Among 15 crystals of three elements, the workflow searches for one with a maximum zone-centre phonon frequency without LO shift of 542.2 cm⁻¹ within 40.0 cm⁻¹. The maximum zone-centre phonon frequency without LO shift is obtained from PBEsol calculations in VASP 6.6.1, one candidate at a time.

The candidates are listed below together with their mean atomic mass, which does not need to be calculated.

| candidate | structure | mean atomic mass (u) |
|---|---|---|
| In2PBr | Pmn2_1 | 85 |
| CaRh2Si2 | I4/mmm | 60 |
| NaZnO4 | P2/m | 25 |
| CsNa3S2 | C2/m | 44 |
| YSc2N3 | Immm | 37 |
| MnCoS2 | P-3m1 | 44 |
| CdPbTe2 | R3m | 144 |
| TiAlAu2 | Heusler | 117 |
| NbWSe4 | Cmmm | 99 |
| HgNO3 | R3m | 53 |
| NbSiP | P4/nmm | 51 |
| Al5SbAs4 | I-4m2 | 56 |
| AgAu3Se2 | R-3m | 143 |
| HgPdS2 | P3m1 | 93 |
| Ta2ZnMo | Heusler | 131 |

For crystals of three elements, earlier results indicate that the maximum zone-centre phonon frequency without LO shift is mostly lower where the mean atomic mass is higher. The search uses this to decide which candidate to try. The first calculation is for CaRh2Si2. Its maximum zone-centre phonon frequency without LO shift comes out as 422.7 cm⁻¹. The result is below the target. The search therefore moves to a crystal with a lower mean atomic mass, CsNa3S2 (44 u), which gives 262.5 cm⁻¹. The result for CsNa3S2 moved away from the target, against the rule of thumb, so the mean atomic mass is not all that decides the outcome. The search continues. To bring the value up, the next candidate should have a lower mean atomic mass. The choice is NaZnO4, at 25 u, which gives 1044.4 cm⁻¹. The last two results, joined by a straight line, meet the target at a mean atomic mass of about 37 u. Of the remaining crystals, YSc2N3 (37 u) is closest. It gives 549.0 cm⁻¹. With this result inside the tolerance, the crystal is identified, and the workflow stops after four runs.